# A search for a given mean nearest-neighbour distance among crystals of three elements

Using UPET with PET-OMAD-S, candidates from 11 crystals of three elements are calculated one by one until the mean nearest-neighbour distance matches 2.66 Å within 0.03 Å. Below, the known mean atomic mass of each candidate is listed:

```
candidate          mean atomic mass (u)
Zn3Cu5Au4 (P321)                 108.48
La2WS6 (R-3)                      72.67
Ga6PN5 (P31m)                     43.28
Al3Ga4P7 (R3m)                    41.19
NbWMo6 (Pmmm)                    106.56
MgCo6P4 (P-6m2)                   45.62
BaHg2As2 (I4/mmm)                137.67
Ba3P2O8 (R-3m)                    46.30
In2Pt8As (P4/mmm)                169.56
SiGe3S8 (R-3m)                    41.87
Cu2GeS3 (Imm2)                    49.32
```

To pick the next candidate, we use a trend seen in earlier results for crystals of three elements: a higher mean atomic mass mostly comes with a larger mean nearest-neighbour distance. The first candidate is SiGe3S8, with a mean nearest-neighbour distance of 2.35 Å. With the value below the target, La2WS6 is chosen for its higher mean atomic mass of 72.67 u. It yields 2.48 Å. From a linear estimate based on the last two results, the target lies near a mean atomic mass of 115.32 u. We take Zn3Cu5Au4 (108.48 u) and get 2.64 Å. The search among the candidates therefore ends with this crystal, whose result lies within the tolerance.